A target lattice parameter a for Sc5In2N7 (I4/mmm): search over the pressure

For Sc5In2N7 (I4/mmm), a lattice parameter a of 3.2048 Å is wanted, within 0.0020 Å. The pressure that gives it is found from PBEsol calculations in SIESTA 5.4.2. The runs are limited to 0, 3, 6 and 9 GPa.

The starting point is 6 GPa. There, 3.1741 Å is found. 3 GPa is chosen next. The reason is that the current value is too low and pressure usually shortens the lattice parameters. The run at 3 GPa gives 3.1883 Å. A straight line through the last two runs reaches the target at about -0.5 GPa. The nearest available setting is 0 GPa. It gives 3.2035 Å. With this, the tolerance is met after three runs. No further runs are made.